Which of these 10 crystals that contain gallium comes to a shear modulus of 22.95 GPa, within 4.00 GPa? Each is calculated in turn with PET-OMAD-S using UPET. Earlier calculations give the formation energy of each candidate:

<table>
<tr><th>candidate</th><th>formation energy (eV/atom)</th></tr>
<tr><td>GaBiSbP (Pmm2)</td><td>0.0830</td></tr>
<tr><td>GaCdSbSe (R3m)</td><td>−0.3427</td></tr>
<tr><td>LiAlGa (P6_3/mmc)</td><td>−0.1776</td></tr>
<tr><td>GaPt6As (P4/mmm)</td><td>−0.2381</td></tr>
<tr><td>Ti3GaC2 (P6_3/mmc)</td><td>−0.8914</td></tr>
<tr><td>GaInSb2 (P-4m2)</td><td>−0.0866</td></tr>
<tr><td>Sc6GaN7 (R-3m)</td><td>−1.8199</td></tr>
<tr><td>GaIn5As3P3 (Cm)</td><td>−0.2095</td></tr>
<tr><td>Ga2HgTe4 (I-4)</td><td>−0.2602</td></tr>
<tr><td>AlGaIn4P6 (P3m1)</td><td>−0.2670</td></tr>
</table>

Earlier results for crystals that contain gallium show that those with a higher formation energy mostly have a lower shear modulus. This guides the choice among the candidates.

The first candidate is Ti3GaC2, with a shear modulus of 114.60 GPa. Since the value exceeds the target, GaBiSbP follows, with a higher formation energy of 0.0830 eV/atom. It yields 14.00 GPa. The last two results, joined by a straight line, reach the target at a formation energy of about −0.0037 eV/atom. Next comes GaInSb2, the closest left at −0.0866 eV/atom, which gives 22.72 GPa. This result lies within the tolerance, which identifies the crystal being searched for.